Using PBE in VASP 6.6.1, runs at several settings of the biaxial strain in the (100) plane are made until the density of CdZnS2 (Ima2) lies within 0.01 g/cm³ of 4.58 g/cm³. The available settings are limited to -4.5, -3, -1.5 and 0 %.

We start at 0 %, which gives 4.36 g/cm³. It is known that stretching a crystal usually lowers its density. With the value so far too low, the search moves to -3 %, which yields 4.51 g/cm³. Drawing a straight line through the last two results gives about -4.4 % for the target. We use -4.5 %, the nearest available setting, and obtain 4.58 g/cm³. The result lies within the tolerance, so the search stops here.